This section finds, by PBEsol calculations in VASP, the share of Na replaced by Cu at which the formation energy of Na3CaYS4 (P-43m) comes within 0.03 eV/atom of -1.20 eV/atom. Calculations are available only at 0, 33.3, 66.7 and 100 %.

Run 1: 66.7 %, result -1.03 eV/atom. Too high, and with a single point the direction is undetermined. A second run at 33.3 % yields -1.19 eV/atom. This is within the tolerance of the target, and the search ends.